### The biaxial strain in the (0001) plane that gives TaSiC2 (P6_3mc) a chosen volume per atom

This entry finds the biaxial strain in the (0001) plane at which the volume per atom of TaSiC2 (P6_3mc) reaches 12.44 Å³, within 0.02 Å³. Calculations with PBEsol in GPAW supply each value. Only the settings 0, +0.75, +1.5 and +2.25 % are available for this search.

Starting at 0 %, the calculation gives 12.18 Å³. So far the result is too low, and stretching a crystal usually gives it more volume. The next run therefore uses +1.5 % and yields 12.44 Å³. This result is close enough to 12.44 Å³, and the search ends after two runs.